We want to find the biaxial strain in the (010) plane at which TiO2 (Pbcn) has a mean nearest-neighbour distance of 1.883 Å, give or take 0.002 Å. The runs use vdW-DF-cx in SIESTA. Only the settings -3, -1.5, 0, +1.5 and +3 % can be computed, and the search is restricted to these values.

Our starting point is 0 %, which gives 1.872 Å. The result so far is too low, and stretching a crystal usually moves its atoms apart. On that basis the search continues with +1.5 %, which returns 1.883 Å. That is close enough to the target of 1.883 Å, and the search stops after two runs.